### Mean nearest-neighbour distance of RuPbO3 (cubic perovskite) as a function of pressure

I ran MACE-MPA-0 in MACE 0.3.16 to find the pressure at which RuPbO3 (cubic perovskite) reaches a mean nearest-neighbour distance of 2.139 Å. The tolerance was 0.002 Å. The settings available to me are 0, 2.5, 5, 7.5 and 10 GPa, and nothing in between.

I started at 10 GPa. That gives 2.131 Å.

The current value is too low. The relevant fact here is that pressure usually brings the atoms closer together. Following it, the next setting is 5 GPa. That run gives 2.148 Å.

A straight line through the last two runs reaches the target at about 7.6 GPa. The nearest available setting is 7.5 GPa, which gives 2.139 Å.

That is within the tolerance, so the search stops here.